## Biaxial strain in the (100) plane required for a given mean nearest-neighbour distance of TaP (I4_1md)

This memo describes a search for the biaxial strain in the (100) plane at which TaP (I4_1md) has a mean nearest-neighbour distance of 2.480 Å, with a tolerance of 0.003 Å. The calculations use MACE-MPA-0 in MACE. Calculations are available only at the following settings: -3, -1.5, 0, +1.5 and +3 %.

At 0 %, the initial run gives 2.502 Å.

With the result too high, the next setting is chosen on the side indicated by physics: stretching a crystal usually moves its atoms apart. The run at -1.5 % returns 2.489 Å.

From a straight line through the previous two points, the target should be reached at roughly -2.5 %. The next run, at -3 %, gives 2.479 Å.

The result is close enough to the target, and the search stops after three runs.